The question here is which pressure brings the lattice parameter a of GeSe (rock salt) to 5.663 Å, with a tolerance of 0.003 Å. The runs were done with MACE-MPA-0 in MACE. The set of possible settings is limited to 0, 0.5, 1 and 2 GPa.

Starting at 0.5 GPa, we get 5.647 Å. Because pressure usually shortens the lattice parameters, a value that is too low calls for 0 GPa next. This run gives 5.662 Å. This result is close enough to 5.663 Å, so we stop here.